**Refractive index across crystals of space group Cm that contain nitrogen and choice of a crystal with the wanted value**

Using the unnamed code with PBEsol, the refractive index was computed candidate by candidate to find which of 9 crystals of space group Cm that contain nitrogen comes to 2.45 within 0.03. Listed below is the minimum direct gap for each candidate, as known from earlier calculations.

| candidate | minimum direct gap (eV) |
|---|---|
| Sc3AlGaN5 | 1.3 |
| CuAg2C3S3N3 | 2.3 |
| Y2ScBN4 | 1.9 |
| Sc2AlIn2N5 | 1.9 |
| Sc2Al3BN6 | 2.0 |
| AlGa2BN4 | 2.8 |
| NaLi2Sc3N3Cl3 | 3.5 |
| Sc2GaIn2N5 | 1.9 |
| Sc3AlInN5 | 1.4 |

For crystals of space group Cm that contain nitrogen, earlier results indicate that the refractive index is mostly lower where the minimum direct gap is larger. This relation was used to choose candidates.

For CuAg2C3S3N3, the first candidate, the result is 2.05.

Since the value is below the target, the next choice is Sc3AlInN5, whose minimum direct gap is smaller at 1.4 eV. The result is 3.01.

As the value is above the target, Sc2Al3BN6 is chosen next for its larger minimum direct gap of 2.0 eV, and it gives 2.47.

The search thus ends with this crystal, which meets the target within the tolerance.